The aim is to identify, among 10 crystals that contain indium, one with a transverse speed of sound of 2.333 km/s (within 0.030 km/s), calculating candidates one after another with PET-OMAD-S in UPET 0.3.1.

The volume per atom of each candidate, known from earlier calculations, is listed in the following table.

| candidate | volume per atom (Å³) |
|---|---|
| AlGa2InSb2As2 (Cm) | 27.0 |
| Al2InSbAs2 (Imm2) | 26.4 |
| AlGa2In2SbAs4 (Cm) | 26.0 |
| Al5GaIn6As2P10 (P1) | 23.1 |
| AlIn5As2N4 (Cm) | 18.2 |
| Ti3InN (Pm-3m) | 14.3 |
| Al6Ga4In2As3P9 (P1) | 21.7 |
| Al2InAs3 (I-4m2) | 24.5 |
| GaIn3P4 (P-43m) | 24.0 |
| Hf3InN4 (Pm-3m) | 11.8 |

For crystals that contain indium, earlier results indicate that the transverse speed of sound is mostly lower where the volume per atom is larger. This relation was used to choose candidates. For Al6Ga4In2As3P9, the first candidate, the result is 3.191 km/s. Too high. A crystal with a larger volume per atom is chosen, AlGa2InSb2As2 (27.0 Å³), and gives 2.329 km/s. Hence this crystal is the one being looked for, and no further candidates need to be examined.